Among 13 films with (100) faces, the one with an ionisation energy of 7.7 eV, within 0.1 eV, is sought. The ionisation energy is calculated for one candidate at a time, with PBEsol in GPAW. Earlier work provides band gap for each candidate, as listed in the following table.

```json
[
  {"candidate": "Cd5TeSe2S2(100)", "crystal structure": "Imm2", "film": "4.3 Å", "band gap (eV)": 2.0},
  {"candidate": "SiSn(100)", "crystal structure": "Pmm2", "film": "10.5 Å, H-capped", "band gap (eV)": 0.9},
  {"candidate": "NbNO(100)", "crystal structure": "I4_1md", "film": "3.9 Å", "band gap (eV)": 1.8},
  {"candidate": "GeSn(100)", "crystal structure": "Pmna", "film": "6.4 Å, H-capped", "band gap (eV)": 0.8},
  {"candidate": "MgSiO3(100)", "crystal structure": "C2/m", "film": "18.5 Å", "band gap (eV)": 4.5},
  {"candidate": "ZrO2(100)", "crystal structure": "P4_2/nmc", "film": "3.6 Å", "band gap (eV)": 3.6},
  {"candidate": "Hg5Te4S(100)", "crystal structure": "Imm2", "film": "4.5 Å", "band gap (eV)": 1.3},
  {"candidate": "CuAgAs2S2(100)", "crystal structure": "Pmn2_1", "film": "5.7 Å", "band gap (eV)": 1.0},
  {"candidate": "Sn3PbO8(100)", "crystal structure": "Cmmm", "film": "6.8 Å", "band gap (eV)": 1.0},
  {"candidate": "Rb2CdCl4(100)", "crystal structure": "I4/mmm", "film": "10.4 Å", "band gap (eV)": 3.2},
  {"candidate": "Al2AsP(100)", "crystal structure": "Pmn2_1", "film": "3.9 Å", "band gap (eV)": 2.0},
  {"candidate": "BPS4(100)", "crystal structure": "I-4", "film": "5.3 Å", "band gap (eV)": 2.2},
  {"candidate": "MgZn2O3(100)", "crystal structure": "Cmc2_1", "film": "9.7 Å", "band gap (eV)": 1.9}
]
```

It has been found for films with (100) faces that, where the band gap is larger, the ionisation energy is mostly higher as well. This guides the search.

For Cd5TeSe2S2(100), taken first, an ionisation energy of 5.8 eV is found. Too low a value is found. Next comes MgSiO3(100), whose band gap is larger, at 4.5 eV. The result is 7.7 eV. This crystal meets the requirement. The search is finished after two runs.